Which pressure gives Mg4GaCuO6 (P2/m) a band gap of 0.453 eV? A deviation of up to 0.006 eV is accepted. The band gap is calculated with PBEsol in Quantum ESPRESSO. The choice of setting is limited to 0, 2, 4 and 8 GPa.

We start at 4 GPa and get 0.464 eV. The value is too high. One run cannot tell the direction. We try 0 GPa next and get 0.513 eV. The last step went the wrong way. So we try 8 GPa, on the other side, and get 0.433 eV. No available setting works. The results for 4 GPa and 8 GPa straddle the target of 0.453 eV, yet neither is within the tolerance. We report 4 GPa, which gives 0.464 eV. A linear estimate places the target at about 5.4 GPa.

All runs described above appear below, in order.

```
pressure (GPa),band gap (eV)
4,0.464
0,0.513
8,0.433
```